Of 13 crystals that contain tellurium, one is sought whose minimum direct gap is 1.577 eV, within 0.070 eV. Runs use r2SCAN in VASP, one candidate after another.

The formation energy of every candidate is already known from earlier calculations. The values are these.

| candidate | formation energy (eV/atom) |
|---|---|
| Y2Te2S (P-6m2) | -1.76 |
| Cd2TeSe (P-4m2) | -0.64 |
| Zn4TeSe3 (P-43m) | -0.76 |
| Mg2Cd2Te2SeS (Pmm2) | -0.96 |
| Li2Ga2TeS3 (C2) | -1.07 |
| Zn2CdSnTe2Se2 (Cmm2) | -0.47 |
| Mg3ZnTe4 (Cmmm) | -0.77 |
| LiInTe2 (R3m) | -0.72 |
| Mg2HgTe2S (P3m1) | -0.84 |
| Ge2Sn6Te2Se5S (Pm) | -0.32 |
| Sc3Ge2BiTe8 (Pm) | -0.55 |
| MoTeO6 (P4mm) | -1.49 |
| SiGeSnTe6 (Cc) | -0.03 |

Among crystals that contain tellurium, a higher formation energy has mostly gone with a smaller minimum direct gap in earlier results. The search uses this as a guide, within crystals that contain tellurium.

The search starts with Li2Ga2TeS3, whose minimum direct gap comes out at 3.032 eV.

Too high. The next candidate should have a higher formation energy, so Ge2Sn6Te2Se5S (-0.32 eV/atom) is tried. It gives 1.062 eV.

Linear estimate from the last two results: a formation energy of about -0.52 eV/atom. The closest remaining candidate is Sc3Ge2BiTe8, at -0.55 eV/atom. It gives 0.446 eV.

This breaks the rule of thumb, as Sc3Ge2BiTe8 lies further from the target. Formation energy is not everything, so the search carries on. Since the value is too low, Mg2Cd2Te2SeS is chosen for its lower formation energy of -0.96 eV/atom. Its result is 1.607 eV.

That result meets the target of 1.577 eV, and the search stops after four runs.